This search looks for the biaxial strain in the (111) plane that gives GaCo (CsCl type) a strain normal to the plane of -0.5 % ± 0.1 %. The runs are made with HSE06 in the unnamed code. Results can be obtained at -1.5, -0.75, +0.75 and +1.5 % only.

The first run is at +1.5 % and gives -1.0 %.

So far the value is too low. It is known that a crystal that is stretched in a plane usually gets thinner across it. This points to +0.75 % as the next setting. The result is -0.5 %.

This meets the target of -0.5 %. The search took two runs.